We ask at which strain along [100] under uniaxial stress the density of Ba2ZrTiO6 (P4/mmm) reaches 6.266 g/cm³, within 0.006 g/cm³, and answer with PET-OMAD-S calculations in UPET. The answer has to come from a fixed set of settings, because runs are possible only at -2, -1, 0, +1 and +2 %.

Our first setting is +2 %. It gives 6.172 g/cm³. The last value is too low, and stretching a crystal usually lowers its density. So we step to +1 %, where the calculation returns 6.205 g/cm³. The last two runs, joined by a straight line, put the target at about -0.8 %. We take -1 % as the nearest setting and find 6.269 g/cm³. This result meets the target within the tolerance, and the search ends.